The goal is a crystal with a density of 3.21 g/cm³, within 0.10 g/cm³, from among 13 crystals that contain zinc. Each candidate is computed separately using SCAN in GPAW.

Listed below is the mean atomic mass, already available, for each candidate.

```
candidate         structure  mean atomic mass (u)
CdZnS2                 P3m1                    60
ZnSe            zinc blende                    72
KZnP                  P-6m2                    45
CdZnS2                P-4m2                    60
MgZnO2               P4/mmm                    30
Zn2TeSe                P3m1                    84
ZnAg2Ge             Heusler                    88
NaZnH3     cubic perovskite                    18
ZnSe                 P6_222                    72
LiZnP          half-Heusler                    34
Zn4Te2SeS             P-42m                    78
Zn4TeSeS2             P-42m                    67
ZnBeS2                P-4m2                    35
```

In earlier results for crystals that contain zinc, the mean atomic mass and the density mostly rise together: a higher mean atomic mass comes with a higher density. The search uses this.

Starting with LiZnP, the result is 3.72 g/cm³. This is too high, so a crystal with a lower mean atomic mass is next: MgZnO2, with 30 u. It gives 5.32 g/cm³. Contrary to the expected tendency, MgZnO2 lies further from the target than before. The mean atomic mass alone does not decide the outcome, and the search goes on. To bring the value down, a candidate with a lower mean atomic mass is taken: NaZnH3, at 18 u. The result is 3.20 g/cm³. The search is complete. This crystal is the one that was looked for.